**Searching crystals of four elements for a chosen shear modulus**

Using PBE in VASP, we will calculate the shear modulus of 12 crystals of four elements one by one until we find one at 41.0 GPa, allowing a deviation of 3.0 GPa.

Earlier calculations give the volume per atom of each candidate, listed in the table below.

```
candidate   structure  volume per atom (Å³)
Zn4CdTeS4         R3m                23.110
GaIn3Sb3P        Pmm2                32.209
Al4SbAsP2          Cm                23.650
Na2LiCo3O6       C2/m                 9.241
Na2NbSbO6          R3                13.511
TiNbAl5Co      P4/mmm                15.219
K2TaBiO6        Fm-3m                14.042
Sc3CuSe2S3      P-62m                29.722
GaInBiAs         Pmm2                31.466
AlGa2Sb2As       Imm2                27.832
BaSn2PbO6      P4/mmm                14.372
Li2BiAsO6          R3                11.534
```

For crystals of four elements, earlier results show a common pattern: when the volume per atom is larger, the shear modulus is mostly lower. Let's use that to pick candidates.

As a first try, AlGa2Sb2As gives 31.3 GPa. That falls short, so the next candidate is Al4SbAsP2, with a smaller volume per atom of 23.650 Å³. Its result is 39.5 GPa. Here we have found the crystal we wanted, after two runs.